Among 13 crystals that contain zinc, one with a minimum direct gap of 1.6 eV is sought. The tolerance is 0.1 eV. Candidates are calculated one after the other with PBE in GPAW. The crystal structures were relaxed beforehand with PBEsol. The table below gives the known mean atomic mass of each candidate.

```
candidate    structure  mean atomic mass (u)
ZnSnO3            Pnma                  46.4
ZnTe            P6_3mc                  96.5
Na3ZnCl5        I4/mcm                  34.6
ZnGa2S4          I-42m                  47.6
ZnBe2Cd3Te6         P1                  98.9
Mg2ZnHgS4           Cm                  55.4
ZnCd2Se3          Imm2                  87.9
ZnS             P6_3mc                  48.7
Sc4ZnCdO8        F-43m                  34.7
ZnCd3HgS5           Cm                  76.3
Zn2Al3GaO8        R-3m                  29.2
Zn3SeS2           P3m1                  56.5
Y2ZnSe4         spinel                  79.9
```

Earlier results for crystals that contain zinc show a trend. Those with a higher mean atomic mass mostly have a smaller minimum direct gap. This guides the choice. The rule applies only to crystals that contain zinc.

The search starts with ZnCd2Se3. The result is 0.7 eV. The result is too low. Next comes ZnCd3HgS5, with a lower mean atomic mass of 76.3 u. Its value is 0.8 eV. The result is below the target. So a crystal with a lower mean atomic mass comes next: Zn3SeS2, at 56.5 u. It yields 1.6 eV. The match is found. The search ends here, after three runs.